# Matching a wanted maximum zone-centre phonon frequency without LO shift among crystals that contain tellurium

Which of 11 crystals that contain tellurium has a maximum zone-centre phonon frequency without LO shift of 321 cm⁻¹, within 7 cm⁻¹? We calculate the maximum zone-centre phonon frequency without LO shift of one candidate at a time with PET-OMAD-S in UPET. The following table collects the mean nearest-neighbour distance of each candidate, as known from earlier calculations.

```
candidate    structure  mean nearest-neighbour distance (Å)
GeSb2Te2Se2       Imm2                               2.7139
MgZn4Te5           R3m                               2.6417
Tl2SnPbTe4        C2/m                               3.1111
Zn3HgTe2S2        P3m1                               2.4553
AgInTe2           P3m1                               2.7423
Cd2Sn2TeSe3     P4/mmm                               2.9282
Mg2AlAuTe4       I-42m                               2.6815
NaCuTe          P4/nmm                               2.8297
CdTe          wurtzite                               2.8120
In2Au2Te3S          C2                               2.5467
Mg4TeSeS2          R3m                               2.5133
```

For crystals that contain tellurium, earlier results link the two properties in opposite directions: where the mean nearest-neighbour distance is larger, the maximum zone-centre phonon frequency without LO shift is mostly lower. That pattern steers the search. NaCuTe goes first, with a maximum zone-centre phonon frequency without LO shift of 168 cm⁻¹. Too low. We turn to Mg4TeSeS2, whose mean nearest-neighbour distance is smaller at 2.5133 Å, and obtain 365 cm⁻¹. On a straight line, the target sits at a mean nearest-neighbour distance around 2.5840 Å. We pick In2Au2Te3S, whose mean nearest-neighbour distance of 2.5467 Å comes closest, and obtain 295 cm⁻¹. The search rule and the data collected over three runs agree on where to look: a mean nearest-neighbour distance between 2.5133 Å and 2.5467 Å. The list of untried candidates, however, holds nothing in that interval, and the search ends there. Of all the crystals tested, In2Au2Te3S comes closest, with 295 cm⁻¹.